Using PET-OMat-S in UPET, we look for the pressure that brings the density of MoO2 (P4_2/mnm) to 6.08 g/cm³, within 0.01 g/cm³. The set of possible runs is fixed: 0, 3, 6 and 9 GPa.

The search begins with a run at 3 GPa, giving 5.99 g/cm³.

So far the result is too low, and we know that pressure raises the density. That points to 6 GPa as the next setting. It gives 6.08 g/cm³. This meets the target of 6.08 g/cm³ within the tolerance, so no further runs are needed.